We determine, with r2SCAN in VASP 6.6.1, the strain along [010] under uniaxial stress at which Cd2TeSe (Cm) attains a transverse strain of -0.5 % to within 0.1 %. Calculations are available only at -3, -1.5, +1.5 and +3 %.

The run at -1.5 % returns 0.5 %.

The current value is too high, and a crystal that is stretched in one direction usually shrinks across it. The search therefore moves to +1.5 %, with -0.5 %.

The result lies within tolerance, so the search stops after two runs.